Calculations with rVV10, performed in VASP 6.6.1 for one candidate at a time, are used to find which of 13 crystals of space group C2/m has a minimum direct gap of 0.666 eV to within 0.070 eV. As a basis for the selection, the table lists the previously known mean atomic mass of each candidate.

\begin{tabular}{lr}
\hline
candidate & mean atomic mass (u) \\
\hline
GeSnBi4Te8 & 146 \\
ZrPtS4 & 69 \\
Al2Se5 & 64 \\
BiSe2 & 122 \\
RuC3Br2O3 & 38 \\
GeSnBi4Se8 & 119 \\
WMoTe3S & 116 \\
SbSe2 & 93 \\
NiPS3 & 37 \\
NbBr3O & 70 \\
BiS2 & 91 \\
TaBr3O & 87 \\
SiPb2N2Cl2 & 77 \\
\hline
\end{tabular}

Among crystals of space group C2/m, a higher mean atomic mass has in earlier results mostly gone with a smaller minimum direct gap, and the selection is guided accordingly. The first candidate is WMoTe3S, with a calculated minimum direct gap of 0.953 eV. Since the result is too high, the search moves to a higher mean atomic mass. The candidate BiSe2, whose mean atomic mass is 122 u, gives 0.636 eV. Accordingly, this is the crystal sought, and the search is concluded.